## Matching a desired density within crystals of space group I4mm that contain tungsten

To find which of 8 crystals of space group I4mm that contain tungsten has a density of 12.849 g/cm³ within 0.200 g/cm³, calculations with vdW-DF-cx in SIESTA were carried out candidate by candidate. The following table gives the known mean atomic mass of every candidate.

| candidate | mean atomic mass (u) |
|---|---|
| WSiO5 | 42 |
| WMoO5 | 51 |
| HfWO5 | 63 |
| TiCu4W3 | 107 |
| TiWO5 | 45 |
| WSnO5 | 55 |
| Ti3Cu4W | 73 |
| NbWO5 | 51 |

Earlier results for crystals of space group I4mm that contain tungsten show that those with a higher mean atomic mass mostly have a higher density. This relation was used to guide the choice of candidates.

The search was begun with WSnO5, for which 4.788 g/cm³ was obtained. As the value fell short of the target, TiCu4W3, whose mean atomic mass is higher at 107 u, was calculated next and gave 12.745 g/cm³. The result matches the target of 12.849 g/cm³, and the search among the crystals was ended.